## Screening crystals of space group C2/c by minimum direct gap

Which of 12 crystals of space group C2/c reaches a minimum direct gap of 1.83 eV, within 0.10 eV? We answer by computing candidates in turn with PBE in Quantum ESPRESSO. The following table gives the known mean atomic mass for all candidates.

| candidate | mean atomic mass (u) |
|---|---|
| Bi2Se3O10 | 54.32 |
| CaMgSi2O6 | 21.65 |
| Cd2P3Cl | 58.87 |
| Cu2PbO2 | 73.26 |
| ScTaO4 | 48.32 |
| Zn3P2O8 | 29.70 |
| CaAlF5 | 23.15 |
| K2SiO3 | 25.71 |
| Zn3Sb2O8 | 43.67 |
| NaVO3 | 24.39 |
| Zn3As2O8 | 36.46 |
| TaNbAg2O6 | 58.56 |

The choice of candidates follows a trend in earlier results for crystals of space group C2/c. There, a higher mean atomic mass mostly comes with a smaller minimum direct gap.

Our first candidate, CaAlF5, yields 7.14 eV.

Since the value is above the target, we try Cu2PbO2, with a higher mean atomic mass of 73.26 u. This gives 0.80 eV.

Since the value is below the target, we try Cd2P3Cl, with a lower mean atomic mass of 58.87 u. This gives 1.59 eV.

A straight line through the last two results puts the target at a mean atomic mass of about 54.50 u. Among the remaining candidates, Bi2Se3O10 comes nearest, at 54.32 u. It gives 3.33 eV.

By a linear estimate, the target corresponds to a mean atomic mass of about 58.24 u. TaNbAg2O6, at 58.56 u, is the nearest remaining choice. It yields 2.22 eV.

The search ends without a match. The results so far and the search rule place the wanted crystal at a mean atomic mass between 58.56 u and 58.87 u. No untried candidate has a mean atomic mass in that range. The closest result was that of Cd2P3Cl, at 1.59 eV.